The aim is to find the share of Hf replaced by Ti at which ZrHf3TeSe7 (single layer) has a lattice parameter b of 13.17 Å, to within 0.03 Å. Calculations were carried out with PBE in CP2K 2026.2. The available settings are limited to 0, 33.3, 66.7 and 100 %.

A first calculation at 66.7 % gives a value of 12.84 Å. Being below the target, the first value does not by itself indicate how to proceed, so 33.3 % is tried next and gives 13.02 Å. Fitting a straight line to the two most recent points suggests about 5 %. The closest setting that can be used is 0 %, where the result is 13.18 Å. This value meets the target within the tolerance, and the search is therefore complete.